### Pressure needed for a given volume per atom in LaAgSO (P4/nmm)

This entry records a search for the pressure at which LaAgSO (P4/nmm) attains a volume per atom of 15.6 Å³ to within 0.3 Å³, using PBEsol in the unnamed plane-wave code. Calculations for this entry are available only at -2, -1, 0, 0.3, 0.7, 1.5, 1.8, 3, 4.2, 9, 18, 30, 45 and 60 GPa.

At 0 GPa, the starting point, the calculation yields 18.0 Å³. Given that pressure lowers the volume per atom, a result that is too high calls for a move toward 4.2 GPa. The run there gives 17.2 Å³.

By a linear estimate from the last two runs, the target should lie near 12.60 GPa. Using the closest available setting, 9 GPa, gives 16.4 Å³. A linear estimate from the last two results puts the target near 13.80 GPa, so the next run is at 18 GPa, the closest setting available, and gives 15.4 Å³. With this the result falls inside the tolerance, so no further runs are needed.